Finding the biaxial strain in the (001) plane that gives SrTi2PbO6 (P4/mmm) a chosen in-plane stress

The aim is to find the biaxial strain in the (001) plane at which SrTi2PbO6 (P4/mmm) has an in-plane stress of 6.361 GPa, within 0.700 GPa. The runs were made with MACE-MPA-0+D3(BJ) in MACE 0.3.16. For this question the available settings are -2, -1, +1 and +2 %. No other values can be computed.

A first run is made at −1 %. It gives −3.710 GPa.

Here the value is too low, and more stretching needs more tensile stress. This points to +2 % as the next setting, which yields 6.306 GPa. Since this falls within the tolerance, the search is complete after two runs.